# Matching a specified mean nearest-neighbour distance among crystals of space group I-4

Target: mean nearest-neighbour distance of 1.66 Å, tolerance 0.03 Å. Candidates: 14 crystals of space group I-4. Method: PBEsol. Program: ABINIT. Calculations are made one candidate at a time. Candidates and their known mean atomic mass:

| candidate | mean atomic mass (u) |
|---|---|
| ZrHfTi2O8 | 41.1 |
| In2CuAgSe4 | 89.6 |
| AlInCu2Te4 | 97.4 |
| SiGeO4 | 27.5 |
| AlGaCdS4 | 48.2 |
| SiSnS4 | 45.8 |
| SnSiO4 | 35.1 |
| SrW2PbO8 | 65.9 |
| AlInCu2Se4 | 73.1 |
| BaCaWMoO8 | 48.8 |
| BeCuSn2As4 | 76.2 |
| BPO4 | 17.6 |
| ZrHfSiGeO8 | 41.5 |
| Al2CdS4 | 42.1 |

In earlier results for crystals of space group I-4, crystals with a higher mean atomic mass mostly also had a larger mean nearest-neighbour distance, and this is used to direct the search.

The search begins with AlInCu2Se4, which gives 2.42 Å. Since the value exceeds the target, the search moves to a lower mean atomic mass. SiGeO4, at 27.5 u, gives 1.65 Å. The result agrees with the target of 1.66 Å within the tolerance. This crystal is therefore the one sought, found after two runs.